Finding a target volume per atom among crystals that contain chlorine

Sought is a crystal among 9 crystals that contain chlorine whose volume per atom is 14.8 Å³ (within 0.5 Å³). Candidates are calculated one after the other with SevenNet-l3i5, using SevenNet 0.13.0.

For each candidate, the mean atomic mass is known beforehand. These values are listed here.

| candidate | structure | mean atomic mass (u) |
|---|---|---|
| LiCuCl2 | P4/mmm | 35 |
| Na4CaTe2Cl2 | I4/mmm | 51 |
| Bi2TeCl2O | P-4m2 | 105 |
| Ca2FeClO3 | P4/nmm | 31 |
| NbVAs2Cl2 | P2/m | 61 |
| Mg4Cr4P4BrCl3 | Imm2 | 38 |
| Zn2PCl | P-6m2 | 49 |
| Na6Te2ClO8F | Fm-3m | 32 |
| Cs2LiInCl6 | R-3m | 60 |

Previous calculations on crystals that contain chlorine mostly show a larger volume per atom for those with a higher mean atomic mass. The search was guided accordingly.

1. For Mg4Cr4P4BrCl3, the first candidate, a volume per atom of 23.6 Å³ is calculated.
2. The value lies above the target, and a candidate with a lower mean atomic mass is taken: Ca2FeClO3 (31 u), which gives 15.1 Å³.

The target of 14.8 Å³ is met within the tolerance, so this crystal is the one that was looked for.